Which of the crystals of space group Cm reaches the wanted band gap?

We calculate the band gap of 11 crystals of space group Cm one by one with revTPSS in VASP until one reaches 1.2 eV within 0.1 eV. All structures have already been relaxed with PBEsol, and we use them as they are.

The table below lists the mean atomic mass of each candidate, which is already known.

| candidate | mean atomic mass (u) |
|---|---|
| Ge2Sb2Te5 | 114 |
| ZrTiO4 | 34 |
| Ta3AlSi2C5 | 62 |
| Ga4InAs2P3 | 64 |
| YScAl3N5 | 28 |
| Hg2SeS | 128 |
| ScAl3Ga2N6 | 29 |
| In2SiGeO7 | 40 |
| Sc3AlO6 | 26 |
| W3Si5Ge | 85 |
| Fe3Ag3Se4 | 81 |

The search relies on earlier results for crystals of space group Cm, in which a higher mean atomic mass mostly comes with a smaller band gap.

The first candidate is YScAl3N5, and its band gap comes out at 1.4 eV. We are above the target and move to a higher mean atomic mass: ZrTiO4, at 34 u, yields 2.7 eV. This time the rule of thumb fails: ZrTiO4 moves the result away from the target. We keep in mind that mean atomic mass is not all that counts and go on. We are above the target and move to a higher mean atomic mass: Ga4InAs2P3, at 64 u, yields 1.1 eV. This crystal is the one the search looks for, so it ends here.